### Finding a crystal with a set shear modulus among crystals that contain nitrogen

Which of 12 crystals that contain nitrogen had a shear modulus of 171.29 GPa, within 5.00 GPa? We calculated one candidate after another with PET-MAD-S 1.6 in UPET. From earlier calculations, the candidates had the following values of volume per atom:

| candidate | structure | volume per atom (Å³) |
|---|---|---|
| LaY4N5 | R-3m | 15.399 |
| Nb4CN3 | Cmmm | 10.994 |
| Sc3GaIn2N6 | P2/m | 11.416 |
| Y2ScInN4 | R3m | 13.296 |
| Y2InN3 | Immm | 13.994 |
| AlGa2Sb2N | I-4m2 | 22.103 |
| Ti4AlInN2 | P-3m1 | 13.783 |
| Sc5GaN6 | Cm | 12.969 |
| GaIn4As2N3 | R3m | 19.078 |
| ZrWMo4N6 | P3m1 | 10.367 |
| YSc8GaN10 | P2/m | 11.456 |
| ZrHfN2 | R3m | 15.015 |

We relied on a trend seen earlier for crystals that contain nitrogen, where those with a larger volume per atom mostly had a lower shear modulus. For the first candidate, Nb4CN3, the shear modulus came out as 117.86 GPa. The result was below the target, so ZrWMo4N6 came next, at a smaller volume per atom of 10.367 Å³. It gave 171.48 GPa. After two runs, ZrWMo4N6 gave 171.48 GPa and met the target.